Finding the strain along [100] under uniaxial stress that sets the maximum zone-centre phonon frequency without LO shift of TaP (I4_1md)

Which strain along [100] under uniaxial stress gives TaP (I4_1md) a maximum zone-centre phonon frequency without LO shift of 398.99 cm⁻¹, within 0.40 cm⁻¹? Runs with PET-OMAD-S in UPET 0.3.1 are used to find it. Runs are available only at -4.5, -3, -1.5 and 0 %.

Starting at -4.5 %, the calculation gives 402.49 cm⁻¹.

The starting setting was the most extreme one available. Its value exceeded the target. Settings on the far side do not exist, so the search moved the other way. With -3 %, the value is 399.23 cm⁻¹.

No further runs are needed. The tolerance is met.